# Matching a target band gap within crystals of space group C2/m

The aim was to identify which of 11 crystals of space group C2/m had a band gap of 0.731 eV within 0.100 eV. Candidates were calculated one after the other with r2SCAN+SOC in the unnamed code. The mean nearest-neighbour distance of each candidate, known from earlier calculations, is listed below.

```
candidate   mean nearest-neighbour distance (Å)
Si4Sn                                    2.3928
VP2                                      2.3697
W2MoSi6                                  2.5865
Ta2O5                                    1.8667
MoP2                                     2.3914
HfZn3AlGa2                               2.7482
Na7Ag2P3                                 2.5853
ZrIn2F6                                  2.1247
SrTaNO2                                  2.1310
Mg6Te5Se                                 2.8664
Si4Ge                                    2.3619
```

Candidates were chosen according to earlier findings for crystals of space group C2/m, in which a larger mean nearest-neighbour distance mostly accompanied a smaller band gap.

We began with Si4Sn, which gave 0.446 eV.

Since the value fell short of the target, the next candidate was chosen with a smaller mean nearest-neighbour distance. The calculation for Si4Ge (2.3619 Å) yielded 0.719 eV.

This crystal was accordingly the one sought, and no further candidates were examined after two runs.